Among 10 crystals of space group Cm, a crystal with a band gap of 1.21 eV, within 0.08 eV, is sought. Calculations with PW91 in GPAW 26.7.0 are carried out for one candidate after another. All calculations were performed on structures previously relaxed with PBE. For all candidates, the mean atomic mass is known beforehand. The values are listed below.

| candidate | mean atomic mass (u) |
|---|---|
| GeSnSb2Te5 | 119 |
| Al3Ga2InN6 | 35 |
| Ga5As2PN2 | 56 |
| AlGa2InP4 | 51 |
| Zn2Cd2HgSe3S2 | 86 |
| LiCNO | 12 |
| In6SbAs4P | 95 |
| Hg5Te3Se2 | 154 |
| ZnBe2Cd4HgSe8 | 85 |
| ZnCd3S4 | 66 |

Among crystals of space group Cm, a higher mean atomic mass has mostly been found together with a smaller band gap in earlier results, and the selection was guided accordingly. First, Hg5Te3Se2 is calculated, giving a band gap of 0.00 eV. A crystal with a lower mean atomic mass is required, as the last value is too low. GeSnSb2Te5, whose mean atomic mass is 119 u, yields 0.00 eV. The last value lies below the target. Moving to a lower mean atomic mass, Zn2Cd2HgSe3S2 (86 u) is calculated, and 0.41 eV is obtained. A straight line through the last two results puts the target at a mean atomic mass of about 22 u. Of the remaining candidates, LiCNO comes closest (12 u), and it gives 4.83 eV. The straight line through the two latest results indicates a mean atomic mass of about 73 u. Among those left, ZnCd3S4, at 66 u, is nearest. It yields 1.19 eV. The target of 1.21 eV is matched within the tolerance by this crystal, and the search was closed after five runs.